To identify a crystal with an electron affinity of 3.91 eV (tolerance 0.05 eV) among 10 sheets that contain sulfur, MS2 calculations were run in GPAW 26.7.0 for one candidate at a time. Prior to these calculations, the structures were relaxed with PBE+D3(BJ). The band gap of each candidate, known from earlier calculations, is listed below.

| candidate | form | band gap (eV) |
|---|---|---|
| InS | single layer | 2.2 |
| SnS2 | turned 180°, S over S | 1.9 |
| Sb2S3 | 2 layers | 0.6 |
| PtS2 | parallel, S over Pt | 1.4 |
| WS2 | single layer | 2.0 |
| GaSBr | single layer | 1.8 |
| MoS2 | single layer | 1.8 |
| Al2SeS | 2 layers | 2.1 |
| GaS | parallel, S over Ga | 2.3 |
| WMoS4 | single layer | 1.8 |

Among sheets that contain sulfur, earlier results showed that the electron affinity was mostly smaller where the band gap was larger, and candidates were chosen accordingly.

The search began with MoS2, which gave 4.33 eV. The result was too high, so a crystal with a larger band gap was chosen next: InS, with a band gap of 2.2 eV. It gave 4.39 eV. With InS, the value departed from the target, contrary to the guide. Since the band gap was evidently not the only influence, more candidates were tried. As the last result was too high, the search moved to a larger band gap and took GaS (2.3 eV), giving 3.89 eV. This crystal met the requirement, and the search ended after three runs.